Among 13 crystals of four elements, a crystal with a volume per atom of 14.6 Å³, within 0.2 Å³, was sought by calculating the volume per atom of one candidate after another with rigid-ion Morse in LAMMPS.

The candidates are listed below together with their known mean atomic masses.

| candidate | structure | mean atomic mass (u) |
|---|---|---|
| Sr3TiSnO7 | I4mm | 45.12 |
| BaZrAl2O6 | P4/mmm | 37.85 |
| Sr2ZrSnO6 | C2/m | 48.12 |
| Mg4SiGeO8 | P3m1 | 23.28 |
| Ba4Zr3SnO12 | P4/mmm | 56.68 |
| Sr2TiGeO6 | Fm-3m | 39.17 |
| TiMnNiO4 | Imma | 32.21 |
| ZrSi2SnO8 | P3m1 | 32.84 |
| Ca2TiSnO6 | Fm-3m | 34.27 |
| BaSc2ZrO6 | P4/mmm | 41.45 |
| Mg2GeSnO6 | C2/m | 33.59 |
| LiAlSn2O6 | Pmm2 | 36.73 |
| Al2SiSnO7 | Cm | 28.43 |

Among crystals of four elements, a higher mean atomic mass has in earlier results mostly gone with a larger volume per atom, which served as a guide in choosing the next candidate.

For LiAlSn2O6, the first crystal calculated, the volume per atom is 11.9 Å³. Since the value falls short of the target, the next candidate is BaSc2ZrO6, whose mean atomic mass is higher at 41.45 u. Its result is 13.2 Å³. A straight line through the last two results puts the target at a mean atomic mass of about 46.53 u. Of the remaining candidates, Sr3TiSnO7 comes closest with 45.12 u, and it gives 13.8 Å³. A linear estimate from the two latest results places the target near a mean atomic mass of 50.01 u. The nearest remaining crystal is Sr2ZrSnO6 (48.12 u), which yields 13.7 Å³. The outcome for Sr2ZrSnO6 runs counter to the expected trend, so the mean atomic mass cannot be the sole guide. Since the value falls short of the target, the next candidate is Ba4Zr3SnO12, whose mean atomic mass is higher at 56.68 u. Its result is 14.6 Å³. This crystal is therefore the one that was sought, and the search ended there.